A target surface energy among films with (10-10) faces that contain manganese

Calculations with PET-OMat-S in UPET are made, candidate by candidate, to find which of 8 films with (10-10) faces that contain manganese reaches a surface energy of 3.1 J/m² within 0.1 J/m². The mean nearest-neighbour distance of each candidate is known from earlier calculations and is listed below.

| candidate | crystal structure | film | mean nearest-neighbour distance (Å) |
|---|---|---|---|
| MnTe(10-10) | NiAs type | 3.7 Å | 2.82 |
| TaMn2(10-10) | P6_3/mmc | 4.1 Å | 2.43 |
| MnSb(10-10) | NiAs type | 10.6 Å | 2.70 |
| Mn3Ga2InNi6(10-10) | P-3m1 | 10.8 Å | 2.44 |
| Mn3CdTe4(10-10) | P-3m1 | 11.0 Å | 2.83 |
| NbMn(10-10) | R-3m | 4.3 Å | 2.41 |
| MnCrSe2(10-10) | P-3m1 | 13.2 Å | 2.62 |
| RbMnBr3(10-10) | P6_3/mmc | 19.8 Å | 2.89 |

The choice is guided by earlier results for films with (10-10) faces that contain manganese, in which a larger mean nearest-neighbour distance mostly came with a lower surface energy.

For MnSb(10-10), the first candidate, a surface energy of 0.8 J/m² is obtained.

A smaller mean nearest-neighbour distance is sought because the last value is too low. The candidate TaMn2(10-10) (2.43 Å) is taken and gives 3.1 J/m².

This crystal is therefore the one sought, and the search ends after two runs.